Sought among 11 crystals that contain indium: a band gap of 0.352 eV, within 0.050 eV. Candidates are calculated one at a time with LDA in SIESTA. Crystal structures relaxed with r2SCAN before these calculations. Known mean atomic mass of each candidate:

| candidate | structure | mean atomic mass (u) |
|---|---|---|
| Al3InP4 | P-4m2 | 39.96 |
| Al2In3P5 | R3m | 55.33 |
| AlInP2 | R3m | 50.94 |
| ZrAlInC | P-6m2 | 61.26 |
| Al5In3P8 | P3m1 | 45.45 |
| Y2ScInN4 | Cmme | 49.20 |
| Al5In3As8 | P3m1 | 67.42 |
| AlIn3Cu2Au2Te8 | C2 | 119.58 |
| AlGaIn2S6 | R3 | 51.87 |
| Al5In3Sb8 | P3m1 | 90.84 |
| Al2In2SbAs2P | Pm | 73.27 |

The search is guided by earlier results for crystals that contain indium: where the mean atomic mass is higher, the band gap is mostly smaller. Candidate 1 is Al3InP4, with a band gap of 1.420 eV. The value is above the target, so the next candidate has a higher mean atomic mass. This is Al5In3Sb8 (90.84 u), which gives 0.349 eV. Match found after two runs: this crystal meets 0.352 eV within tolerance.